We look for a crystal among 9 crystals that contain nitrogen whose elastic constant C11 is 300.23 GPa, to within 10.00 GPa. Candidates are calculated one by one with PET-MAD-S 1.6 in UPET. Earlier calculations give the volume per atom for every candidate, as shown in the following table.

\begin{tabular}{lrr}
\hline
candidate & structure & volume per atom (Å³) \\
\hline
AlBN2 & P-4m2 & 8.036 \\
CaScGaN2 & R3m & 14.052 \\
YNbSeN2 & P-6m2 & 15.665 \\
Pd2NCl & P4\_2 & 19.082 \\
Al3P2N & P3m1 & 16.887 \\
Ta2Nb2CN3 & P3m1 & 11.065 \\
Ga3P2N & P3m1 & 17.152 \\
ScAl2In3N6 & P31m & 13.514 \\
Y3MgN & Pm-3m & 23.077 \\
\hline
\end{tabular}

The choice is guided by what earlier results show for crystals that contain nitrogen: where the volume per atom is larger, the elastic constant C11 is mostly lower. For the first candidate, CaScGaN2, the elastic constant C11 comes out as 239.05 GPa. The value lies below the target. The next candidate, ScAl2In3N6, has a smaller volume per atom of 13.514 Å³ and yields 264.31 GPa. Too low. Moving to a smaller volume per atom, the search takes Ta2Nb2CN3, at 11.065 Å³, which returns 483.73 GPa. No candidate was found. Going by the results collected and the rule used to choose candidates, a crystal that meets the target would have a volume per atom between 11.065 Å³ and 13.514 Å³. None of the candidates still untried falls there. The best result, 264.31 GPa, belongs to ScAl2In3N6.